Comparing crystals that contain zinc against a target Young's modulus

Calculations with SevenNet-l3i5+D3(BJ), run in SevenNet 0.13.0, are made one candidate at a time to find which of 15 crystals that contain zinc reaches a Young's modulus of 186 GPa, within 6 GPa. The table lists the formation energy of each candidate, taken from earlier calculations.

```
candidate    structure  formation energy (eV/atom)
ZnCdSe2           P3m1                      -0.581
MgZn3F8           Immm                      -2.663
Zn3HgTe4          P3m1                      -0.305
ZnI2O6              P3                      -0.731
ZnInTlO4           R3m                      -1.220
HfZn2GeO6           R3                      -2.133
Zn2AlAgS4        I-42m                      -0.841
ZnCu2SnSeS3         C2                      -0.482
ZnAl2SnO6        P-3m1                      -2.170
HfTiZn2O6           R3                      -2.533
MgZn3CdO5          R3m                      -1.580
Sc3Zn2AlO8        R-3m                      -2.867
Zn2PBr            P3m1                      -0.421
MgZnF4          I4_1md                      -2.981
Zn3Bi2S2Cl8       C2/m                      -0.982
```

Earlier results for crystals that contain zinc show that those with a higher formation energy mostly have a lower Young's modulus. This guides the choice of candidates. We start with ZnCdSe2, which gives 39 GPa. Too low. A lower formation energy should help, so Sc3Zn2AlO8 (-2.867 eV/atom) comes next and yields 188 GPa. This crystal meets the target within the tolerance, which ends the search after two runs.